**Finding the strain along [1-100] under uniaxial stress that gives SiC (R3m) the wanted transverse strain**

Here we search for the strain along [1-100] under uniaxial stress that gives SiC (R3m) a transverse strain of 0.11 %, within 0.02 %. Each run is a calculation with PBE in VASP. Only the settings -1.5, -0.75, +0.75 and +1.5 % can be used for the runs, so we have to pick from this list.

For a start, we try +1.5 %, which gives −0.20 %.

Our result is too low, so we need to move the setting. We know that a crystal that is stretched in one direction usually shrinks across it. That points us to +0.75 %, which gives −0.10 %.

A linear estimate based on the last two runs points to about −0.83 %. At −0.75 %, the nearest available setting, the result is 0.11 %.

Good, that lies within the tolerance of the target value. The search ends here.